The task is to find, among 12 crystals of three elements, one with a lattice thermal conductivity at 300 K of 66 W/(m K), within 3 W/(m K). Candidates are calculated one by one with PET-OMat-S in UPET 0.3.1. Below are the candidates with their transverse speed of sound, taken from earlier calculations.

| candidate | transverse speed of sound (km/s) |
|---|---|
| ScPdSb (half-Heusler) | 2.657 |
| CaMg2Sb2 (P-3m1) | 2.538 |
| Al2InP3 (P3m1) | 3.542 |
| Al4As3P (R3m) | 3.519 |
| TiNiGe (half-Heusler) | 3.448 |
| MgGa2Se4 (I-42m) | 2.111 |
| MgHgTe2 (I-42d) | 1.482 |
| Ga3SbP2 (I-4m2) | 2.862 |
| GaAlN2 (Pmn2_1) | 5.045 |
| KLiSe (P4/nmm) | 2.331 |
| Li8Se3S (Pm-3m) | 3.118 |
| Ga2InN3 (P3m1) | 3.659 |

Earlier results for crystals of three elements show that a higher transverse speed of sound mostly goes with a higher lattice thermal conductivity at 300 K. This guides the choice among these candidates.

CaMg2Sb2 is calculated first and gives 4 W/(m K). Below target. We move to a higher transverse speed of sound and calculate Ga2InN3, at 3.659 km/s. This gives 67 W/(m K). This is within the tolerance. The search is complete.